The question is which strain along [001] under uniaxial stress gives Ba4ZrHf3S12 (P-1) a volume per atom of 24.447 Å³, allowing a deviation of 0.020 Å³. I answer it with VASP 6.6.1, at the r2SCAN level. Only the settings -3, -2, -1 and 0 % are open to calculation.

The first run, at -1 %, gives 24.569 Å³. With the value too high at this point, I use the fact that stretching a crystal usually gives it more volume. Accordingly I run -3 % next, which gives 24.323 Å³.

Drawing a straight line through the two latest results, I expect the target at roughly -2.0 %. The nearest setting I can use is -2 %. It gives 24.449 Å³. This meets the target of 24.447 Å³ within the tolerance, so no further run is needed.